Looking for the share of Sb replaced by Bi that gives Ga3InSb3P (R3m) the wanted volume per atom

Looking for the share of Sb replaced by Bi that puts the volume per atom of Ga3InSb3P (R3m) at 27.589 Å³ to within 0.100 Å³, using PET-OMAD-S calculations in UPET 0.3.1. The available settings are limited to 0, 33.3, 66.7 and 100 %, and the answer must be sought among these.

Run 1 at 33.3 % gives 28.299 Å³. That is too high, and one run doesn't show which way to go, so we tried 0 % next. It gives 27.611 Å³. That matches 27.589 Å³ within the tolerance. Search finished.